The question was at which biaxial strain in the (001) plane the density of MnNi4Cu3 (I4/mmm) reaches 8.440 g/cm³, within 0.004 g/cm³. We answered it with MACE-MPA-0 calculations in MACE. Runs were only possible at 0, +0.5, +1 and +1.5 %.

Starting at 0 %, we obtained 8.519 g/cm³.

Because stretching a crystal usually lowers its density and the last result was too high, the next setting followed directly: +0.5 %. Its run gave 8.489 g/cm³.

Drawing a straight line through the last two results put the target near +1.32 %. The closest setting we could use was +1.5 %. It gave 8.438 g/cm³.

This was within the tolerance, so the search ended after three runs.